### Defect formation energy across point defects in crystals that contain antimony: a search for a target value

The target is a defect formation energy of 4.662 eV, with a tolerance of 0.300 eV. We compute candidates from 10 point defects in crystals that contain antimony one after the other, using r2SCAN+D3(BJ)-ATM in the unnamed plane-wave code.

The table below lists the outward shift of the neighbours of each candidate from earlier calculations.

| candidate | crystal structure | defect | mean outward shift of neighbours (Å) |
|---|---|---|---|
| Mg2BiSb3O12 | Cmm2 | Mg vacancy (site 1 of 2), cell of 35 atoms | 0.050 |
| Al3Ga3Sb5As | Cm | As-on-Sb antisite (site 3 of 5), cell of 24 atoms | −0.126 |
| Ga3InSb4 | Amm2 | Sb vacancy (next to 4 Ga), cell of 31 atoms | −0.072 |
| Ga4B2SbP5 | P3m1 | P-on-B antisite (site 2 of 2), cell of 36 atoms | 0.016 |
| ScPd6Sb | P4/mmm | Sc vacancy, cell of 31 atoms | −0.011 |
| SrZnSbF | P4/nmm | F vacancy, cell of 31 atoms | 0.082 |
| GaIn5Sb2P4 | C222 | In vacancy (site 3 of 3), cell of 23 atoms | −0.183 |
| AlGaInSb3 | Imm2 | Ga-on-In antisite, cell of 30 atoms | −0.132 |
| Zn2BiSbO6 | R-3 | Zn vacancy, cell of 39 atoms | 0.166 |
| Ga3InSb3As | Amm2 | Sb vacancy (next to 2 Ga and 2 In), cell of 31 atoms | −0.501 |

Earlier results for point defects in crystals that contain antimony show that those with a larger outward shift of the neighbours mostly have a higher defect formation energy. This guides the choice of the next candidate.

Candidate one is the P-on-B antisite in Ga4B2SbP5, which yields 0.203 eV. To raise the result, we pick the Zn vacancy in Zn2BiSbO6, whose outward shift of the neighbours is larger at 0.166 Å. The calculation gives 4.861 eV. The result lies within the tolerance. We take this crystal as the answer and end the search.